### Searching crystals that contain germanium for a target band gap

I looked for a crystal among 11 crystals that contain germanium with a band gap of 4.38 eV, give or take 0.10 eV. Each candidate was calculated in turn with MS1 in VASP 6.6.1.

The table below gives the formation energy of each candidate, taken from earlier calculations.

<table>
<tr><th>candidate</th><th>formation energy (eV/atom)</th></tr>
<tr><td>GeSnAs2 (I-42d)</td><td>0.173</td></tr>
<tr><td>SiGeN2O (P2_1)</td><td>-1.152</td></tr>
<tr><td>BeGeN2 (I-42d)</td><td>-0.703</td></tr>
<tr><td>Zr2HfGeS8 (C222)</td><td>-1.125</td></tr>
<tr><td>Cd2SiGeP4 (I-4)</td><td>-0.161</td></tr>
<tr><td>MgGeP2 (I-42d)</td><td>-0.394</td></tr>
<tr><td>Al2GeSe (I-42d)</td><td>-0.421</td></tr>
<tr><td>MgGeAs2 (I-42d)</td><td>-0.327</td></tr>
<tr><td>Pd3Ge (I4/mcm)</td><td>-0.497</td></tr>
<tr><td>Ir3Ge (I4/mcm)</td><td>-0.105</td></tr>
<tr><td>MgGeN2 (I-42d)</td><td>-0.628</td></tr>
</table>

For crystals that contain germanium, earlier results point to a pattern: a higher formation energy usually comes with a smaller band gap. That is what I went by here. I began with Al2GeSe and got 1.65 eV. That is too low, so next is a crystal with a lower formation energy: SiGeN2O, with -1.152 eV/atom. It gives 4.41 eV. That is close enough to 4.38 eV, so the search ends with this crystal.